This search goes through 11 crystals that contain barium, calculating the transverse speed of sound of each in turn with SevenNet-l3i5 in SevenNet, until one reaches 3.4 km/s within 0.1 km/s. Known values of mean atomic mass for the candidates are as follows.

<table>
<tr><th>candidate</th><th>structure</th><th>mean atomic mass (u)</th></tr>
<tr><td>Ba6GaBiO2</td><td>P4/mmm</td><td>113</td></tr>
<tr><td>Ba3Nb2PbO9</td><td>P-3m1</td><td>63</td></tr>
<tr><td>BaSrZrTiO6</td><td>F-43m</td><td>46</td></tr>
<tr><td>BaZr2PbO6</td><td>Amm2</td><td>62</td></tr>
<tr><td>Ba2ZrTiO6</td><td>P4/mmm</td><td>51</td></tr>
<tr><td>Ba2TiRuO6</td><td>P4/mmm</td><td>52</td></tr>
<tr><td>BaSrIrO4</td><td>I4mm</td><td>69</td></tr>
<tr><td>BaSr2Ru3O9</td><td>Cmmm</td><td>51</td></tr>
<tr><td>Ba2NbInO6</td><td>P4/mmm</td><td>58</td></tr>
<tr><td>Ba3Zr2HfO9</td><td>P4/mmm</td><td>61</td></tr>
<tr><td>Ba3Nb2SnO9</td><td>Cmmm</td><td>57</td></tr>
</table>

For crystals that contain barium, a higher mean atomic mass has mostly gone with a lower transverse speed of sound in earlier results. The choice is guided by that.

Starting with Ba2TiRuO6 gives 3.6 km/s. Too high. Turning to a higher mean atomic mass, the next candidate is Ba3Nb2SnO9 (57 u), which gives 3.4 km/s. With a result matching 3.4 km/s, this crystal is the one looked for. It took two runs.